Selection by effective hole mass within crystals of four elements

The task is to identify, among 10 crystals of four elements, one with an effective hole mass of 2.094 mₑ within 0.060 mₑ. Calculations with PBEsol in Quantum ESPRESSO are carried out for one candidate at a time. The minimum direct gap of each candidate is known from earlier calculations and is listed below.

| candidate | structure | minimum direct gap (eV) |
|---|---|---|
| LiLaTa2O7 | I-4m2 | 2.4 |
| Al2In2BAs5 | Cm | 0.3 |
| MgZn3CdSe5 | Imm2 | 1.1 |
| Cd2PbTe2Se | Cm | 0.9 |
| ZnPb3Se2S2 | Cm | 1.4 |
| K2Hg3Si2S8 | C2 | 2.1 |
| Al3Ga3InSb7 | Cm | 0.4 |
| Li2TaSbO6 | R-3 | 3.4 |
| BaTiAl2O6 | I-42m | 1.8 |
| Al3InSbAs3 | Cm | 0.8 |

Earlier results for crystals of four elements show that those with a larger minimum direct gap mostly have a larger effective hole mass, and this guides the choice of candidates. The first candidate is LiLaTa2O7, whose effective hole mass comes out as 1.477 mₑ. The last result is too low, so a crystal with a larger minimum direct gap was taken next: Li2TaSbO6, with a minimum direct gap of 3.4 eV. It gave 2.126 mₑ. This crystal meets the requirement, and the search is accordingly closed.